This entry tracks a search over biaxial strain in the (001) plane for Cu12As4S13 (I-43m). The target is a mean nearest-neighbour distance of 2.237 Å within 0.001 Å, and each run uses PBEsol in VASP. Only -1, 0, +1 and +2 % are available as settings for the runs.

Run 1, at -1 %, comes out at 2.225 Å.

Current result is too low, and stretching a crystal usually moves its atoms apart. That points to +1 %, which comes out at 2.232 Å.

The target should fall at about +2.4 %, going by a straight line through the last two runs. +2 % is the nearest available choice and gives 2.236 Å.

Close enough to 2.237 Å. Done after three runs.